Starting from 13 crystals that contain tungsten, candidates were calculated one by one with PET-OMat-S in UPET 0.3.1 to find one with a formation energy of -0.4299 eV/atom, within 0.0200 eV/atom.

The mean nearest-neighbour distance of each candidate was known from earlier calculations and is listed below.

```
candidate   structure  mean nearest-neighbour distance (Å)
Ta2NbW3C6          Cm                                 2.22
Ta3W2          I4/mmm                                 2.79
Hf2CrWN2         P4mm                                 2.17
TaWC             P3m1                                 2.15
Ni2W           I4/mmm                                 2.53
VWSi4            Amm2                                 2.54
CrW3            Fm-3m                                 2.70
TiCo6W          P-6m2                                 2.49
Pd3W3Si2Ge        P-6                                 2.47
TaWN              R3m                                 2.18
TaNb2Al2W3         C2                                 2.62
TaW4             Fmmm                                 2.75
TiNi4W          F-43m                                 2.49
```

Earlier results for crystals that contain tungsten showed that those with a larger mean nearest-neighbour distance mostly had a higher formation energy. This guided the choice of candidates. First, Ta2NbW3C6 was calculated, giving -0.2145 eV/atom. The value exceeded the target, so the search moved to a smaller mean nearest-neighbour distance, taking Hf2CrWN2 (2.17 Å). It gave -1.1437 eV/atom. A straight line through the last two results put the target at a mean nearest-neighbour distance of about 2.21 Å. Of the crystals left, TaWN came nearest (2.18 Å), and it gave -0.4275 eV/atom. This crystal met the target of -0.4299 eV/atom and was therefore the one sought.